The aim here is to find the biaxial strain in the (001) plane that gives KMgH3 (cubic perovskite) a band gap of 3.142 eV, within 0.006 eV. I ran the calculations with r2SCAN in VASP. The available settings are -0.75, 0, +0.75 and +1.5 %. No runs are possible between or beyond these values.

I began with a run at 0 % and got 3.186 eV.

The result lies above the target, but one run says nothing about the direction, so I added a run at +0.75 %. That gave 3.145 eV.

Since this lies within the tolerance, no further runs were needed. The search took two runs in total.